### A target formation energy among crystals that contain gallium

This search looks for a crystal with a formation energy of −1.45 eV/atom, within 0.05 eV/atom, among 11 crystals that contain gallium. The formation energy is calculated with r2SCAN in the unnamed plane-wave code, one candidate at a time. Earlier calculations give the volume per atom for every candidate. They are listed below.

| candidate | structure | volume per atom (Å³) |
|---|---|---|
| AlGaCu2S4 | I-4 | 18.471 |
| GaBiO3 | I4/mcm | 11.511 |
| Al2Ga4In2As5N3 | Pm | 18.849 |
| AlGaBiP | P3m1 | 25.655 |
| AlGa2As2N | P3m1 | 18.369 |
| Ga2S3 | R-3c | 18.183 |
| GaInAg2S4 | I-4 | 23.042 |
| GaInAs2 | Amm2 | 25.497 |
| ZnGaAgSe3 | Cm | 24.172 |
| Y4AlGaN6 | Cm | 15.334 |
| LiGaTe2 | R3m | 29.865 |

For crystals that contain gallium, earlier results show a trend. Where the volume per atom is larger, the formation energy is mostly higher. The choice of candidates follows this trend.

The first calculation is for AlGaCu2S4. The formation energy is −0.86 eV/atom.

Since the value is too high, the next crystal needs a smaller volume per atom. GaBiO3 has a volume per atom of 11.511 Å³. Its calculated value is −1.57 eV/atom.

The target is higher than this result. The next choice is Y4AlGaN6, whose volume per atom is larger, at 15.334 Å³. It gives −1.46 eV/atom.

The target of −1.45 eV/atom is met by this crystal. The search stops after three runs.